## Strain along [11-20] under uniaxial stress as a control on the uniaxial stress of SiGe (R-3m)

This section traces a search for the strain along [11-20] under uniaxial stress at which the uniaxial stress of SiGe (R-3m) equals -2.60 GPa, within 0.30 GPa, based on PET-OMat-S calculations performed in UPET 0.3.1. It should be kept in mind that the calculations were restricted to -2, -1, +1 and +2 %.

The search opens with a run at -1 %, which gives -1.40 GPa.

The current value is too high, and the physics offers a clear guide here: more stretching needs more tensile stress. Following this, the search turns to -2 %, where the value is -2.79 GPa. With the result now inside the tolerance, the search ends. It required two runs in all.